For AlIn4P5 (Imm2), we search for the biaxial strain in the (100) plane at which the mean nearest-neighbour distance equals 2.4783 Å within 0.0020 Å. All runs use PBE in Quantum ESPRESSO 7.5. Runs are possible at -2.4, -1.6, -0.8 and 0 %, and at no other setting.

At 0 %, the first calculation yields 2.4968 Å. The current result is too high. We use the fact that stretching a crystal usually moves its atoms apart and choose −0.8 % as the next setting. This run gives 2.4881 Å. The last two runs, joined by a straight line, reach the target near −1.70 %. The run at −1.6 %, the nearest setting, returns 2.4772 Å. The result meets the target 2.4783 Å within the tolerance, and we stop here after three runs.